Which of 10 crystals that contain oxygen has a volume per atom of 17.50 Å³, within 0.20 Å³? We calculate the volume per atom for one candidate at a time with r2SCAN+rVV10 in VASP. Each candidate's mean atomic mass is already known. It is listed below.

| candidate | structure | mean atomic mass (u) |
|---|---|---|
| SnPHO3 | Cc | 33 |
| Ag2O | Pn-3m | 77 |
| GeSnO3 | C2/m | 48 |
| ZnCdO2 | R3m | 52 |
| CuBiO2 | P2_1/m | 76 |
| OsO4 | C2/c | 51 |
| CuSnO2 | P4mm | 54 |
| NiH2O2 | P3m1 | 19 |
| KNbO3 | R3m | 36 |
| Ga2TeI2O | Pmm2 | 89 |

For crystals that contain oxygen, earlier results link the two properties. Those with a higher mean atomic mass mostly have a larger volume per atom. The next candidate is chosen on this basis.

The first candidate is KNbO3. Its volume per atom comes out as 12.87 Å³.

This is too low. So a crystal with a higher mean atomic mass is next: CuSnO2, with 54 u. It gives 15.80 Å³.

Below the target, so we move to a higher mean atomic mass. CuBiO2 has 76 u and gives 15.69 Å³.

CuBiO2 goes the wrong way. The mean atomic mass alone does not decide the result. We continue. To bring the value up toward the target, we take Ga2TeI2O, with a higher mean atomic mass of 89 u. Its result is 25.25 Å³.

A straight line through the last two results puts the target at a mean atomic mass of about 78 u. Among those left, Ag2O comes nearest (77 u). It gives 17.62 Å³.

This crystal is the match. The search took five runs.